This section searches for the pressure that gives GaN (wurtzite) a band gap of 2.37 eV, with a tolerance of 0.05 eV. All runs use PBE, as implemented in the unnamed code. The available settings are limited to -2, -1, 0, 0.9, 2.1, 4.2, 4.5, 9, 15, 18, 22.5, 30, 45 and 60 GPa.

We start at 60 GPa, which gives 3.14 eV. With the extreme setting already giving too high a value, only settings in one direction are left to test. Next is 22.5 GPa, with a result of 2.40 eV. With this result inside the tolerance, the search is complete after two runs.